The aim of this search is to find the strain along [100] under uniaxial stress at which the transverse strain of TaNbMoP3 (Amm2) reaches 0.66 %, within 0.07 %. The question is answered with PET-MAD-S 1.6 calculations in UPET. The calculations are possible at the settings -2, -1, +1 and +2 % and at no others.

Starting at +2 %, the calculation returns −0.64 %.

A crystal that is stretched in one direction usually shrinks across it, as is known from physics. With the current value too low, this fixes the side on which the next setting lies, and +1 % was therefore run. Its result was −0.33 %.

The last two runs define a straight line that crosses the target at about −2.2 %. Of the available settings, −2 % is closest, and it yields 0.69 %.

This is within the tolerance, and the search ends here after three runs.